In this example, the biaxial strain in the (001) plane is sought at which the mean nearest-neighbour distance of MgHfFe2Pt2 (Imm2) reaches 2.6376 Å, within 0.0020 Å. The question is answered by calculations with PBE in VASP. Runs are restricted to a fixed set of settings, namely -1, 0, +1 and +2 %.

At 0 %, the first run gives 2.6201 Å. The result obtained so far is too low. This can be corrected by using the fact that stretching a crystal usually moves its atoms apart. On that basis +1 % is chosen, giving 2.6319 Å. The value has moved towards the target, but not far enough. So the setting is moved further in the same direction, to +2 %, where 2.6382 Å is obtained. The required accuracy has been reached, and the search is finished with three runs.